Using rev-vdW-DF2 in VASP, we seek the biaxial strain in the (001) plane for which the volume per atom of Mo4Te7S (Cm) comes to 23.880 Å³, allowing a tolerance of 0.100 Å³. Runs were possible at -3, -1.5, 0, +1.5 and +3 % and at no other settings, which limits the question to these points.

The first run, at +3 %, gives 25.675 Å³. The value so far was too high. Because stretching a crystal usually gives it more volume, the next run used 0 %, which gave 24.493 Å³.

Drawing a straight line through the last two results places the target near -1.6 %. The run at -1.5 %, the nearest possible setting, gives 23.895 Å³. The result falls within the tolerance, which ends the search after three runs.